The task is to find the strain along the line at right angles to a shortest lattice vector under uniaxial stress that brings the minimum direct gap of ScSb3Te2Se4 (single layer) to 1.141 eV, within 0.005 eV. Each run is a calculation with LDA in CP2K. Each structure had first been relaxed with a different method, r2SCAN. Runs are possible at 0, +1, +2 and +3 %, and at no other setting.

At 0 %, the starting point, the value is 1.075 eV.

The value from the first run is too low. That run used the outermost setting, so nothing lies further in that direction. We therefore turn to +2 %, and obtain 1.141 eV. This lies within the tolerance of the target, so the search ends.